Search for a given longitudinal speed of sound among crystals that contain lithium

The target is a longitudinal speed of sound of 5.94 km/s, within 0.10 km/s, among 12 crystals that contain lithium. Each candidate is calculated in turn with PET-OMat-S+D3(BJ), using UPET 0.3.1. Each candidate's volume per atom, taken from earlier calculations, is shown in the following table.

```
candidate          structure  volume per atom (Å³)
Li2WSnO6                  R3                 10.60
CaLiH3      cubic perovskite                  8.92
LiAgB2S4                 I-4                 15.06
LiAgCl2                  R3m                 22.63
Li3NbO4                 Pnma                 11.46
LiZnAs          half-Heusler                 16.74
Li2ZrSO6                  R3                  9.20
Li2MnF6             P4_2/mnm                 10.40
Li2ZrSeO6                 R3                  9.98
NaLiAlCoO4                Cm                  8.73
LiAl5S8                F-43m                 17.50
Li2ZrWO6                  R3                 10.82
```

Earlier results for crystals that contain lithium show that those with a larger volume per atom mostly have a lower longitudinal speed of sound. This guides the choice among the candidates.

1. The first candidate is NaLiAlCoO4, with a longitudinal speed of sound of 7.98 km/s.
2. With the result too high, LiAgB2S4 is chosen for its larger volume per atom of 15.06 Å³. It returns 5.97 km/s.

The search ends here, since this crystal meets the target of 5.94 km/s.